Among 9 single layers, the aim is to find one with an electron affinity of 5.595 eV, within 0.090 eV, by calculating the electron affinity with PBE in GPAW for one candidate after another. For each candidate, earlier calculations give the band gap shown in the table.

```
candidate     band gap (eV)
Si2GeP3               1.765
Y2Ge2S5               1.075
PbBr2                 2.717
CaO                   2.501
Sr3CaCd4Br16          3.213
Ge4SeS3               1.464
Bi6TeSe3S5            0.956
GeBiSbTe3Se           0.749
Zr3TiS8               0.717
```

Among single layers, a larger band gap has mostly gone with a smaller electron affinity in earlier results, and this guides the search.

To begin with, Si2GeP3 is calculated and yields 4.025 eV. That is too low, so a crystal with a smaller band gap comes next: Zr3TiS8, whose band gap is 0.717 eV. It gives 5.595 eV. Since this is within the tolerance of the target value, this crystal is the one that was looked for, found after two runs.